# Setting the lattice parameter a of Sr2LiPt (Cm) by variation of share of Sr replaced by Ca

The aim was to find the share of Sr replaced by Ca at which the lattice parameter a of Sr2LiPt (Cm) reached 7.3862 Å, within 0.0100 Å. This was determined by calculations with PBEsol in the unnamed plane-wave code. Only the settings 0, 33.3, 50, 83.3 and 100 % were accessible to the calculations.

Starting at 50 %, the calculation gave a value of 7.4619 Å.
The result exceeded the target. With only one run, the direction of change was not yet known, so a further run was made at 0 %, which gave 7.5665 Å.
A linear estimate from the last two runs placed the target near 86 %. The run was made at the closest available setting, 83.3 %, and gave 7.3824 Å.
As this was within the tolerance, the search stopped at that point.